On the strain along [001] under uniaxial stress required for a given minimum direct gap of Mg3N2O8 (P2_1/c)

I searched for the strain along [001] under uniaxial stress that gives Mg3N2O8 (P2_1/c) a minimum direct gap of 4.99 eV, accepting a deviation of 0.01 eV. All runs used PBE+D3 with CP2K. The crystal structures had been relaxed with PBE before these calculations. Please keep in mind that only -2, -1, 0, +1 and +2 % can be computed. Intermediate settings are not accessible.

At −1 %, the calculation gives 5.03 eV.

Because the result is too high and the trend is not yet known, I ran a second calculation at +1 %. The result was 4.95 eV.

Linearly, the target would be reached at about 0.0 %. The nearest setting available is 0 %, and it yields 4.99 eV.

That is close enough to the target of 4.99 eV, and the search concludes after three runs.

The table that follows lists each of the runs described above, in the order in which they were carried out.

```json
[
  {"strain (%)": -1, "minimum direct gap (eV)": 5.03},
  {"strain (%)": 1, "minimum direct gap (eV)": 4.95},
  {"strain (%)": 0, "minimum direct gap (eV)": 4.99}
]
```